# Finding the pressure that gives NbWMo (P3m1) the wanted density

Here the target is a density of 12.564 g/cm³ for NbWMo (P3m1), within 0.010 g/cm³, and the quantity we vary is the pressure. Calculations are done with r2SCAN in VASP 6.6.1. Keep in mind that calculations are available only at 0, 2, 4 and 6 GPa, so the answer has to be one of these settings.

The calculation at 2 GPa comes out at 12.661 g/cm³. So far the result is too high. Recall that pressure raises the density. Following that, we try 0 GPa next and obtain 12.564 g/cm³. The result lies within the tolerance, and we are done.